Selecting among crystals of space group P-42m by elastic constant C12

Which of 13 crystals of space group P-42m has an elastic constant C12 of 81.11 GPa, within 1.00 GPa? The elastic constant C12 is determined for one candidate at a time with tblite 0.8.0 using GFN1-xTB.

The mean nearest-neighbour distance of each candidate is known from earlier calculations and is listed in the following table.

| candidate | mean nearest-neighbour distance (Å) |
|---|---|
| Sc2Ga5InN8 | 1.961 |
| B4As2PN | 1.828 |
| Al4SbAsP2 | 2.406 |
| Ga4SbAsP2 | 2.486 |
| YGa6InN8 | 2.002 |
| B4SbAs2P | 2.042 |
| Si14GeSn | 2.429 |
| Al4As2PN | 2.189 |
| ScIn6BN8 | 1.937 |
| ScGa6InN8 | 1.999 |
| In4As2PN | 2.405 |
| Si6SnPb | 2.482 |
| Ga2InSbN4 | 2.040 |

Since earlier results for crystals of space group P-42m show that those with a larger mean nearest-neighbour distance mostly have a lower elastic constant C12, the mean nearest-neighbour distance of each candidate offered a guide to where its elastic constant C12 would lie.

The first candidate is Al4As2PN, whose elastic constant C12 comes out as 59.08 GPa. Too low a result leads next to B4As2PN, whose mean nearest-neighbour distance of 1.828 Å is smaller, and the calculation gives 104.14 GPa. Drawing a straight line through the two most recent results places the target at a mean nearest-neighbour distance of roughly 2.013 Å, which leads to YGa6InN8 (2.002 Å) and a result of 73.20 GPa. The linear estimate points to a mean nearest-neighbour distance of about 1.958 Å, and among the crystals still available Sc2Ga5InN8, at 1.961 Å, lies closest. It gives 81.32 GPa. As this result meets the target within the tolerance, this crystal is the one being looked for, and the search was complete after four runs.